This search looks for the biaxial strain in the (100) plane that gives HfSn3O8 (Cmmm) a density of 7.491 g/cm³, within 0.010 g/cm³. All runs use MACE-MPA-0+D3(BJ) in MACE 0.3.16. The available settings are -2.25, -1.5, -0.75 and 0 %, and no others can be run.

We start at 0 % and get 7.397 g/cm³. Given that stretching a crystal usually lowers its density, and with the last value too low, the search moves on to -1.5 %. That run gives 7.574 g/cm³. The last two runs, joined by a straight line, point to about -0.80 %. So we take -0.75 %, the closest available setting, which gives 7.485 g/cm³. With that, the result is inside the tolerance and no further runs are needed.